## Finding the share of Na replaced by Li that gives NaH (rock salt) the wanted effective hole mass

For NaH (rock salt), we search for the share of Na replaced by Li that gives an effective hole mass of 1.5 mₑ, within 0.1 mₑ. Each run uses PBE in Quantum ESPRESSO. We can run the calculations only at 0, 25, 50 and 100 %.

Our first run uses 50 % and returns 0.7 mₑ. The value is too low. With only one run we cannot tell the direction, so a second run at 25 % follows and gives 1.0 mₑ. The direction is right but the step falls short. A run at 0 % gives 1.5 mₑ. The run at 0 % gives 1.5 mₑ and so meets the target of 1.5 mₑ.